# Tuning the density of RuMo (WC type) by biaxial strain in the (0001) plane

For RuMo (WC type), the biaxial strain in the (0001) plane that gives a density of 11.58 g/cm³, within 0.02 g/cm³, is sought with LDA calculations in SIESTA. Only the settings -0.8, 0, +0.8 and +1.6 % are available for runs.

The first run, at -0.8 %, gives 11.72 g/cm³.

Because stretching a crystal usually lowers its density, a value that is too high points to 0 %. That setting gives 11.59 g/cm³. That is close enough to 11.58 g/cm³, within tolerance, so no further run is made.